**Sheets that contain tin screened for a given energy above the bulk**

We searched 14 sheets that contain tin for one with an energy above the bulk of 0.226 J/m², within 0.008 J/m², calculating the energy above the bulk of each candidate in turn with rev-vdW-DF2 in Quantum ESPRESSO 7.5. The layer spacing of each candidate was already known from earlier calculations and is listed below.

```
candidate      form  layer spacing (Å)
SnH4N2F2   2 layers             4.9105
GeSnSe2S2  2 layers             6.0590
SnSeS      4 layers             5.9682
ZrSnF6     2 layers             5.2548
ZnSnSeS    2 layers             7.9945
ZrSnS4     2 layers             5.8786
BaSn2PbF8  2 layers             6.9410
ZrSn2S6    2 layers             5.8951
SnSe       4 layers             5.8243
BaSnF4     2 layers            10.8491
SnBiSbS4   2 layers            12.6598
ZrSn3S8    2 layers             5.8961
PtSn3Se8   2 layers             5.9012
ZrSn2Se6   2 layers             6.1719
```

Earlier results for sheets that contain tin showed that those with a larger layer spacing mostly had a lower energy above the bulk, and this guided the choice of candidates.

The calculation for the first candidate, ZrSn2S6, gave 0.303 J/m². With the result too high, we chose ZnSnSeS, whose layer spacing of 7.9945 Å was larger. Its calculation gave 0.282 J/m². Since the value was too high, the next candidate had a larger layer spacing. This was BaSnF4, with a layer spacing of 10.8491 Å, and it gave 0.231 J/m². This was the crystal in question, found after three runs.